This section determines the biaxial strain in the (001) plane at which ZrHfSiGe (Pm) attains a volume per atom of 17.600 Å³, with a tolerance of 0.040 Å³. All runs use r2SCAN in VASP. The settings open to calculation are -2, -1, 0, +1 and +2 %.

We begin at +2 %. The result is 18.187 Å³. At this stage the value is too high. Because stretching a crystal usually gives it more volume, the search moves to 0 %. The result is 17.786 Å³.

A linear estimate from the last two runs puts the target near -0.9 %. We run at -1 %, the closest available setting, and obtain 17.597 Å³. With this result the target is met within the tolerance. In total the search took three runs.